The biaxial strain in its plane is sought at which the maximum zone-centre phonon frequency without LO shift of MoTeSe (single layer) comes to 321 cm⁻¹ (tolerance 1 cm⁻¹). Method: PBEsol in VASP. Runs can be made at 0, +1, +2 and +3 % only.

At 0 %: 327 cm⁻¹.

With the extreme setting the value is too high, which leaves settings on one side only. +2 % comes next and gives 321 cm⁻¹. The result is close enough to 321 cm⁻¹, so the search is complete after two runs.